A crystal with a chosen elastic constant C33 among crystals that contain copper

Which of 8 crystals that contain copper has an elastic constant C33 of 119 GPa, within 9 GPa? The elastic constant C33 was calculated with MACE-MPA-0 in MACE, one candidate at a time.

Earlier calculations give the following values of volume per atom for the candidates.

\begin{tabular}{lrr}
\hline
candidate & structure & volume per atom (Å³) \\
\hline
CuAgSnBi & P3m1 & 23.1 \\
Co2NiCu & R3m & 11.2 \\
AlCoCu2 & P4/mmm & 12.1 \\
ScCu2PS2 & I4/mmm & 18.4 \\
TiCu9Pt2 & P4/mmm & 13.0 \\
Al2CuIr & P4/mmm & 13.4 \\
NiCu3Ir2 & P-3m1 & 12.9 \\
La2GaCu & P4/mmm & 25.5 \\
\hline
\end{tabular}

Earlier results for crystals that contain copper show that those with a larger volume per atom mostly have a lower elastic constant C33. This guides the choice of the next candidate.

First in line is NiCu3Ir2. Its elastic constant C33 is 302 GPa.

That is too high, so a crystal with a larger volume per atom comes next: CuAgSnBi, with a volume per atom of 23.1 Å³. It gives 72 GPa.

Below the target, so the search turns to a smaller volume per atom. For ScCu2PS2, with a volume per atom of 18.4 Å³, the result is 159 GPa.

Result: none. Judging by the results so far and the search rule, the volume per atom of the wanted crystal should be between 18.4 Å³ and 23.1 Å³. No candidate left to try has a volume per atom in that range. The best result, 159 GPa, belongs to ScCu2PS2.